# Minimum direct gap across crystals of three elements: finding a match to the target

The question is which of 13 crystals of three elements has a minimum direct gap of 0.699 eV, within 0.100 eV. The minimum direct gap is calculated for one candidate at a time with r2SCAN in VASP 6.6.1. For each candidate, the mean nearest-neighbour distance is known from previous calculations and is shown below.

| candidate | structure | mean nearest-neighbour distance (Å) |
|---|---|---|
| BaAg2O2 | I4_1/amd | 2.178 |
| K3PCl6 | Fm-3m | 2.726 |
| SrSnO3 | P6_3mc | 2.158 |
| Si3GeSn2 | Imm2 | 2.474 |
| ZrHf3Se8 | P-42m | 2.640 |
| ZnPtO3 | Cmcm | 2.023 |
| AlGa2Sb3 | Cm | 2.659 |
| Mg3Al2N4 | C2/c | 1.970 |
| Zn2CdSe3 | P3m1 | 2.483 |
| LuAlO3 | Imma | 1.946 |
| Cd5HgS6 | Cm | 2.548 |
| PbZrO3 | Cmcm | 2.192 |
| MgPbSe2 | R-3m | 2.857 |

For crystals of three elements, earlier results show that the minimum direct gap is mostly smaller where the mean nearest-neighbour distance is larger, so the search follows that trend. First up is PbZrO3, with a result of 2.542 eV. Being too high, this calls for a candidate with a mean nearest-neighbour distance that is larger. AlGa2Sb3, at 2.659 Å, gives 0.584 eV. A linear estimate from the last two results points to a mean nearest-neighbour distance of roughly 2.632 Å. The nearest remaining crystal is ZrHf3Se8 (2.640 Å), and its result is 0.741 eV. This crystal fits the requirement, so no further candidates need to be checked.